### Search over biaxial strain in the (100) plane for a target volume per atom of Ga2AsP (Cm)

At which biaxial strain in the (100) plane does the volume per atom of Ga2AsP (Cm) come to 20.338 Å³, to within 0.040 Å³? Calculations with LDA in GPAW are used to find out. Settings other than -3, -2, -1 and 0 % cannot be run.

A first calculation at 0 % yields 21.156 Å³.

The current result is too high. Since stretching a crystal usually gives it more volume, the next run uses -1 %, on the side this indicates. It gives 20.866 Å³.

A straight line through the last two runs reaches the target at about -2.8 %. The nearest available setting is -3 %, which gives 20.317 Å³.

The result is within the tolerance, so no further runs are needed. Total: three runs.